Which of 14 point defects in crystals that contain antimony reaches a change in volume per atom of -0.75 %? A deviation of up to 0.09 % is accepted. The candidates are calculated one after the other, using CHGNet 0.3.0 in the chgnet package. Earlier calculations give the distance to the site's neighbours for every candidate. The table lists them.

```
candidate     crystal structure                      defect  mean distance to neighbours (Å)
AlGa4InSb6                 P3m1  Cd-doped, cell of 36 atoms                           2.8110
GaIn7Sb8                  P-4m2                    6.25% Ge                           2.5890
Ga2In4Sb3P3                Pmm2  Si-doped, cell of 24 atoms                           2.5573
InSb                zinc blende   W-doped, cell of 32 atoms                           2.6058
AlInSbP                    P3m1                      25% Mg                           2.7732
Al5InSb6                     Pm  Zn-doped, cell of 24 atoms                           2.6699
Al4Ga2Sb3As3                 Cm                    11.1% Se                           2.6228
GaSb                zinc blende  Li-doped, cell of 32 atoms                           2.7195
AlGa2Sb2P                  P3m1  Se-doped, cell of 24 atoms                           2.6238
Al2In2SbAs2P               Pmm2                      25% Se                           2.7124
In5Sb3As2                   R3m  Sn-doped, cell of 30 atoms                           2.8477
SrFe4Sb12                  Im-3                    12.5% Ru                           2.6603
Ga2InSbAs2                 P3m1                    12.5% Cd                           2.7616
Al5Sb2As2P                   Cm  Te-doped, cell of 30 atoms                           2.7634
```

Earlier results cover point defects in crystals that contain antimony. Within this group, the change in volume per atom is mostly larger when the distance to the site's neighbours is larger. This trend guides the next choice.

Run 1: SrFe4Sb12 with 12.5% Ru. Result: 0.80 %. Since the value is too high, Si-doped Ga2In4Sb3P3 follows. Its distance to the site's neighbours of 2.5573 Å is smaller. The calculation gives -2.35 %. The target should lie near a distance to the site's neighbours of 2.6096 Å, by a straight line through the last two results. W-doped InSb has 2.6058 Å, the nearest value left. The calculation gives -0.79 %. The tolerance is met. This crystal is the result of the search.